**Density of GaIn2As2P (Cm) as a function of biaxial strain in the (001) plane**

At which biaxial strain in the (001) plane does the density of GaIn2As2P (Cm) equal 5.20 g/cm³, within 0.01 g/cm³? r2SCAN+D4 calculations in the unnamed plane-wave code are used to answer this. Runs are available at -2, -1, 0, +1 and +2 % and at no intermediate or further settings.

At 0 %, the first calculation gives 5.26 g/cm³. The result so far is too high. Since stretching a crystal usually lowers its density, the next run used +2 %, which gave 5.14 g/cm³. The straight line through the two most recent results crosses the target at about +1.0 %. At +1 %, the nearest setting available, the result is 5.20 g/cm³. This is within the tolerance, so the search ends after three runs.